**Crystals of space group C2/m that contain aluminium screened for a given formation energy**

We searched 14 crystals of space group C2/m that contain aluminium for one with a formation energy of -0.3314 eV/atom, within 0.0700 eV/atom, calculating the formation energy of each candidate in turn with PBE in VASP 6.6.1.

Before the search began, we collected the mean nearest-neighbour distance of each candidate from earlier calculations, as shown in the table.

```
candidate     mean nearest-neighbour distance (Å)
Al5Ni                                      2.6647
Sc3AlIn2N6                                 2.1890
YSc6AlN8                                   2.1866
Ti2NbAl9                                   2.7088
TaAl6W                                     2.7066
KLaAl8                                     2.7862
Zn2AlGaIn2O8                               2.0101
TiNb2Al8                                   2.7273
YSc2AlN4                                   2.2071
Nb3Al8                                     2.7225
AlGaSe3                                    2.4672
Y6AlGaN8                                   2.3367
LaAlO3                                     1.9934
Al2NiAg                                    2.5638
```

For crystals of space group C2/m that contain aluminium, earlier results had shown that the mean nearest-neighbour distance and the formation energy mostly rose together, with a larger mean nearest-neighbour distance giving a higher formation energy. We relied on this when choosing.

First, KLaAl8 was calculated, giving a formation energy of -0.1567 eV/atom. The result was above the target, and we moved to a smaller mean nearest-neighbour distance with TiNb2Al8 (2.7273 Å), which gave -0.3419 eV/atom. That result matched -0.3314 eV/atom within the tolerance, so the search stopped after two runs.